My goal was to find, among 9 crystals that contain niobium, one whose maximum lasting d-shell moment comes to 0.084 μB within 0.005 μB. I ran PBEsol+DMFT calculations in w2dynamics 1.1.5 on the bands of Quantum ESPRESSO 7.5 for one candidate at a time. I should mention that the geometries were relaxed beforehand with PBEsol. DMFT describes the paramagnet at 600 K.

I already had the maximum instantaneous d-shell moment of every candidate from previous calculations, listed below.

\begin{tabular}{lrr}
\hline
candidate & structure & max. instantaneous moment of a d shell (μB) \\
\hline
NbS & WC type & 1.7 \\
Nb3Ge & Pm-3n & 1.7 \\
Nb2S5 & C2/m & 1.6 \\
Zr2HfNbS8 & C222 & 1.7 \\
NbGaN2 & P3m1 & 1.6 \\
NbN & WC type & 1.6 \\
Mg2NbO3 & P-3m1 & 1.5 \\
Nb3VCN3 & P3m1 & 1.7 \\
NbS & NiAs type & 1.7 \\
\hline
\end{tabular}

For crystals that contain niobium, previous results suggest that a larger maximum instantaneous d-shell moment tends to mean a larger maximum lasting d-shell moment, and I picked candidates accordingly. The first candidate was NbGaN2. Its maximum lasting d-shell moment is 0.114 μB. The result exceeded the target, and a candidate with a smaller maximum instantaneous d-shell moment was chosen, Mg2NbO3 at 1.5 μB. This gave 0.084 μB. That makes this the crystal I was after, matching 0.084 μB closely enough.